For Cr2O3 (R-3c), the biaxial strain in the (10-10) plane that gives a mean nearest-neighbour distance of 1.952 Å within 0.002 Å is determined with rigid-ion Morse, using LAMMPS. Only the settings -2, -1, 0, +1 and +2 % are available for runs.

The initial calculation is performed at -1 % and yields 1.932 Å. The value obtained so far is too low. Since stretching a crystal usually moves its atoms apart, 0 % was run next, and 1.944 Å was obtained. A linear estimate from the last two runs places the target at about +0.7 %. The run is made at +1 %, the nearest available setting, and gives 1.948 Å. From a straight line through the two most recent results, the target is expected near +2.0 %. At +2 %, the closest available setting, 1.952 Å is obtained. The tolerance is met, and the search is concluded after four runs.